Goal: a volume per atom of 10.261 Å³ for LaAlO3 (cubic perovskite), within 0.050 Å³, by varying the share of La replaced by Lu. All runs use PBEsol in the unnamed code. Only the settings 0, 25, 50, 75 and 100 % are available for runs.

Run 1 at 0 %: 10.730 Å³. Result of the first run, at the edge of the range: too high. The search therefore moves to the only side left and runs 25 %, obtaining 10.486 Å³. A straight line through the last two runs reaches the target at about 48 %. The nearest available setting, 50 %, gives 10.240 Å³. The tolerance is met, which completes the search after three runs.